The question is which of 12 crystals that contain aluminium has a Debye temperature of 404.2 K, within 9.0 K. The Debye temperature is calculated with PBE in SIESTA 5.4.2, one candidate at a time.

Below is the mean atomic mass of each candidate, which is already known.

```
candidate,mean atomic mass (u)
Al3Cu (P-3m1),36
AlSb (wurtzite),74
AlIn3N4 (P3m1),53
GaAlP2 (P3m1),40
AlGa2Sb3 (I-4m2),89
Al2FeRh (Heusler),53
MgZnAl4Se8 (F-43m),59
La3AlN (Pm-3m),92
Al2RhOs (Heusler),87
AlInSbP (Pmm2),74
ZnAlPd (half-Heusler),66
La3AlP (Pm-3m),95
```

The choice of candidates rests on earlier results for crystals that contain aluminium: those with a higher mean atomic mass mostly have a lower Debye temperature.

1. ZnAlPd comes first. The calculation gives 87.4 K.
2. The value is too low, so a lower mean atomic mass is needed. Al3Cu, at 36 u, gives 405.0 K.

So this crystal is the one that was wanted, and no further candidates need to be checked.